### Finding the pressure that gives MgO (rock salt) a target density

The question here is at which pressure the density of MgO (rock salt) reaches 3.691 g/cm³, within 0.009 g/cm³, and we answer it with PET-OMAD-S calculations in UPET 0.3.1. The settings open to us are 0, 3, 6 and 9 GPa, and no runs are possible in between.

The first run, at 3 GPa, gives 3.630 g/cm³. Our current value is too low. Physics points the way here: pressure raises the density. Following that, we moved to 9 GPa and obtained 3.754 g/cm³. A linear estimate based on the last two runs suggests about 6.0 GPa, so the next run is at 6 GPa, which comes out at 3.692 g/cm³. That is close enough to the target of 3.691 g/cm³, and no further runs are needed.